The question was at which pressure the mean nearest-neighbour distance of CuScO2 (P-6m2) reaches 2.071 Å, within 0.003 Å. I answered it with PET-OMat-S+D3(BJ) calculations in UPET. Keep in mind that the calculations can only be done at 0, 2.5, 5 and 7.5 GPa.

The first run, at 0 GPa, gave 2.090 Å. With the current value too high, and given that pressure usually brings the atoms closer together, the sensible next step was 5 GPa. It produced 2.064 Å. From a linear estimate through the last two runs, the target should be at about 3.7 GPa. At 2.5 GPa, the nearest available setting, the result was 2.077 Å. Neither of the adjacent settings 2.5 GPa and 5 GPa gets within the tolerance, although 2.071 Å lies between what they give. The best of them is 2.5 GPa, with 2.077 Å. By linear interpolation the target would be reached at about 3.7 GPa, which is not one of the available settings.

In case it helps, the table below has each of these runs, in the order they were made.

| pressure (GPa) | mean nearest-neighbour distance (Å) |
|---|---|
| 0 | 2.090 |
| 5 | 2.064 |
| 2.5 | 2.077 |